Using PBEsol in VASP, I look for the share of P replaced by Sb at which Al5As2P3 (Imm2) reaches a mean nearest-neighbour distance of 2.50 Å, within 0.01 Å. Available settings: 0, 33.3, 66.7, 83.3 and 100 %. Calculations at other settings are not possible.

Run one, at 33.3 %: 2.42 Å. That is too low, and one run does not show which way to go, so I try 0 %. It gives 2.39 Å. That moved away from the target. The next run is on the other side, at 66.7 %, and gives 2.47 Å. The last step went the right way but not far enough, so I go on to 83.3 %. It gives 2.50 Å. That meets the target: at 83.3 %, the value is 2.50 Å, after four runs.